Adjusting strain along [010] under uniaxial stress to reach a chosen mean nearest-neighbour distance in Si5GeC4 (Imm2)

This search looks for the strain along [010] under uniaxial stress at which Si5GeC4 (Imm2) reaches a mean nearest-neighbour distance of 1.949 Å, within 0.001 Å. I ran the calculations with PET-OMat-S in UPET 0.3.1. Calculations can be carried out at -3, -2, -1 and 0 % and at no other setting.

At −2 %, the first result was 1.944 Å. The value so far is too low. Since stretching a crystal usually moves its atoms apart, I moved to 0 %, which gave 1.953 Å.

A straight line through the last two runs reaches the target at about −0.9 %. The nearest available setting is −1 %, which gave 1.949 Å. The result lies within the tolerance of the target, so no further runs are needed.